**Finding the biaxial strain in the (001) plane that gives Cu2S (Pn-3m) the wanted volume per atom**

I want to find the biaxial strain in the (001) plane at which Cu2S (Pn-3m) has a volume per atom of 20.32 Å³, to within 0.01 Å³. The runs use MACE-MPA-0 in MACE. Runs are possible only at the following settings: -3, -1.5, 0, +1.5 and +3 %.

The run at 0 % comes out at 20.35 Å³. So far the result is too high. It is known that stretching a crystal usually gives it more volume. That points to -1.5 % as the next setting, and it gives 20.32 Å³. That is close enough to the target of 20.32 Å³, and the search stops after two runs.